**Which uniaxial strain along y brings CdGeAs2 (chalcopyrite) to the wanted shortest interatomic distance**

At which uniaxial strain along y does CdGeAs2 (chalcopyrite) reach a shortest interatomic distance of 2.455 Å, within 0.009 Å? I worked this out with PBE calculations in the unnamed code. For the setting itself, the options are limited to -5.5, 0, +0.56 and +2.97 %.

The first run, at 0 %, gave 2.484 Å. With the current value too high, and given that stretching a crystal usually moves its atoms apart, the sensible next step was -5.5 %. It produced 2.438 Å. Neither of the adjacent settings -5.5 % and 0 % gets within the tolerance, although 2.455 Å lies between what they give. The best of them is -5.5 %, with 2.438 Å. By linear interpolation the target would be reached at about -3.47 %, which is not one of the available settings.